## SiCO4 (I4_1md): setting the band gap through the choice of strain along [110] under uniaxial stress

The question is at which strain along [110] under uniaxial stress the band gap of SiCO4 (I4_1md) reaches 4.911 eV, within 0.008 eV. I approached it with PBEsol+D3 calculations in SIESTA. Before these calculations, the structures were relaxed with a different method, r2SCAN. Runs are possible at -2.4, -1.2, 0, +1.2 and +2.4 % and at no other settings.

At 0 %, the calculation gives 4.845 eV. Too low, but with only one run the direction is unknown. A run at +2.4 % gave 4.743 eV. A straight line through the last two runs reaches the target at about -1.6 %. The nearest available setting is -1.2 %, which gave 4.880 eV. Linearly, the target would be reached at about -2.0 %. The nearest setting available is -2.4 %, and it yields 4.906 eV. That is close enough to the target of 4.911 eV, and the search concludes after four runs.